### Finding the biaxial strain in the (001) plane that gives TaAlPb2O6 (P4/mmm) the wanted strain normal to the plane

The goal is a strain normal to the plane of 0.4 % for TaAlPb2O6 (P4/mmm), with a tolerance of 0.1 %, and the setting we vary is the biaxial strain in the (001) plane. Each run is a PBE calculation in VASP. Runs exist for -1, -0.5, +0.5 and +1 %. Those are the only settings we can pick from.

Starting at +0.5 %, the result is −0.4 %.

The current value is too low. It is known that a crystal that is stretched in a plane usually gets thinner across it. Following that, the next setting is −0.5 %, with a result of 0.4 %. Since this is within the tolerance of the target value, there is no need for another run.